# Which pressure gives MgTiO3 (R-3) the lattice parameter a we want

The question here is at which pressure the lattice parameter a of MgTiO3 (R-3) reaches 4.997 Å, within 0.003 Å. We answer it with PBEsol calculations in VASP. Only a fixed set of settings is available for runs, namely 0, 2.5, 5 and 7.5 GPa.

At 0 GPa, the first calculation gives 5.050 Å. So far the result is too high. The physics helps here: pressure usually shortens the lattice parameters. Following that, we go to 2.5 GPa, which gives 5.031 Å.

A linear estimate based on the last two runs lands at about 7.0 GPa. The run at the nearest setting, 7.5 GPa, gives 4.996 Å. The target of 4.997 Å is met within the tolerance, and the search ends here.